The target is a maximum atomic spin moment of 2.583 μB for Fe2CoNi (Pmmm), within 0.004 μB. The setting to vary is biaxial strain in the (100) plane. Each run uses PBE in FLEUR MaX-R8.1. Before these calculations, the structures were relaxed. The method for that step was PBEsol. The settings at which a calculation may be performed are restricted to 0, +1, +2 and +3 %.

The first run is at 0 %. It gives 2.529 μB. The first value was too low. It came from a setting at the end of the range. Every other setting lies on the same side. We try +2 % and get 2.583 μB. The target is 2.583 μB, and this is within the tolerance. We stop here.